Using AM05 in VASP, we searched for the biaxial strain in the (010) plane giving a mean nearest-neighbour distance of 2.365 Å for SiGe (Pmma), to within 0.002 Å. The available runs covered -3, -2, -1 and 0 % and no other settings.

We started at -1 %, which gave 2.377 Å. -3 % came next and gave 2.356 Å. It was chosen because the value had been too high and stretching a crystal usually moves its atoms apart.

A straight line through the last two runs reached the target at about -2.1 %. The nearest available setting was -2 %, which gave 2.366 Å. The value was within the tolerance, which ended the search.

All runs are collected in the following table in the order they were carried out.

```
strain (%)  mean nearest-neighbour distance (Å)
-1                                        2.377
-3                                        2.356
-2                                        2.366
```